The aim is to identify, among 12 crystals of space group P4/nmm that contain palladium, one whose density equals 8.8 g/cm³ within 0.2 g/cm³. Each candidate is calculated separately in VASP using PBEsol.

For all candidates, the mean atomic mass is available in advance, as shown below.

| candidate | mean atomic mass (u) |
|---|---|
| SrPd2As2 | 90.06 |
| EuPd2Sn2 | 120.44 |
| V2Pd | 69.43 |
| ZrPdP2 | 64.90 |
| Nb2Pd | 97.41 |
| MgPd2Sn2 | 94.91 |
| CeGa2Pd2 | 98.48 |
| PdMoGe | 91.67 |
| NiPdPb | 124.10 |
| ZrPdPb2 | 153.01 |
| AgPd | 107.15 |
| TaPd | 143.69 |

Among crystals of space group P4/nmm that contain palladium, earlier results indicate that a higher mean atomic mass mostly goes with a higher density. The choice of candidates follows this trend.

Calculated first, NiPdPb gives a density of 12.2 g/cm³. That is too high, so the next candidate has a lower mean atomic mass: SrPd2As2, at 90.06 u. It gives 7.7 g/cm³. A linear estimate from the two most recent results places the target near a mean atomic mass of 98.38 u. The closest remaining candidate is CeGa2Pd2 (98.48 u), which yields 8.9 g/cm³. This lies within the tolerance around the target of 8.8 g/cm³, so this crystal is the one sought. The search required three runs.